Finding the pressure that gives BN (P6_3/mmc) a chosen band gap

In this search, the setting that changes is the pressure, and the goal is a band gap of 3.10 eV for BN (P6_3/mmc), within 0.02 eV. All runs use PBE in GPAW 26.7.0. These calculations start from structures that had already been relaxed, using rev-vdW-DF2 rather than the method applied here. Only the following settings can be computed: 0, 1, 2 and 4 GPa.

Starting at 0 GPa, the calculation returns 3.52 eV.

The first run already used a setting at one end of the available range, and its result came out too high. That leaves only settings on one side to try, so the next run uses 1 GPa. It gives 3.38 eV.

The last step went the right way but not far enough, so the next run is at 2 GPa, further on. It gives 3.27 eV.

Drawing a straight line through the two most recent results points to about 3.5 GPa. We take the closest setting, 4 GPa, and get 3.09 eV.

That result lies within the tolerance, and the search ends here, after four runs.